We want the biaxial strain in the (0001) plane that brings the density of LiRuN (P6_3mc) to 5.33 g/cm³, give or take 0.01 g/cm³. Calculations with PBEsol, run in Quantum ESPRESSO, are used to find it. For reference, the available settings are 0, +0.8, +1.6 and +2.4 %, and no others.

The first run, at 0 %, gives 5.46 g/cm³. Current result too high. Physically, stretching a crystal usually lowers its density. That points towards +0.8 %, which returns 5.41 g/cm³. The last two runs, joined by a straight line, point to roughly +2.08 %. Running at +2.4 %, the nearest available, gives 5.33 g/cm³. That is within the tolerance of the target, so the search stops here after three runs.